K2PdC2 (P-3m1): finding the right strain along [0001] under uniaxial stress for a target band gap

So for K2PdC2 (P-3m1), we're looking for the strain along [0001] under uniaxial stress where the band gap comes out at 1.41 eV, within 0.01 eV. The runs are PBEsol, done in VASP. The choices are 0, +0.5, +1 and +1.5 %. Those are the only settings we can run.

Let's begin at +1 %. We get 1.38 eV. We're below the target. Which way to move? One run can't say. So we try 0 %, and get 1.32 eV.

Put a straight line through those two points. The target sits at roughly +1.50 %. We run +1.5 %, the nearest setting, and get 1.41 eV. That is inside the tolerance. We end the search after three runs.

Here is the full list of runs, in the order they were done.

| strain (%) | band gap (eV) |
|---|---|
| 1 | 1.38 |
| 0 | 1.32 |
| 1.5 | 1.41 |